Which of 13 crystals that contain tantalum has a formation energy of −0.624 eV/atom, within 0.060 eV/atom? To answer this, we calculated the formation energy of the candidates one at a time, with PBE in VASP. For each of the candidates, the mean nearest-neighbour distance is available from previous calculations, as shown below.

| candidate | structure | mean nearest-neighbour distance (Å) |
|---|---|---|
| Ta4NbVC4 | C2/m | 2.1608 |
| LiTaN2 | R-3m | 1.9288 |
| Ta3NbAl4 | I4/mmm | 2.8319 |
| Hf2TaC2N | P-3m1 | 2.2657 |
| Ta2PIN2 | Pc | 2.2469 |
| TaNb5N6 | P-6m2 | 2.2117 |
| TaSn2BiO6 | Pmm2 | 2.0744 |
| TaNbB2 | R-3m | 2.3018 |
| Ti2Ta2CN | Cmm2 | 2.1093 |
| Sc2TaSbN4 | P-6m2 | 2.2537 |
| Ta5NbN6 | Imm2 | 2.0952 |
| TaNbB2O8 | I-4m2 | 1.5772 |
| TaAlSn2O6 | P4/mmm | 2.0845 |

Among crystals that contain tantalum, a larger mean nearest-neighbour distance has generally gone together with a higher formation energy in earlier results, so the search was steered accordingly. The first candidate was TaSn2BiO6, whose formation energy came out as −1.670 eV/atom. Since the value lay below the target, the next candidate was TaNbB2, which has a larger mean nearest-neighbour distance of 2.3018 Å, and its calculation returned −0.639 eV/atom. The search therefore stopped with this crystal as the one being looked for.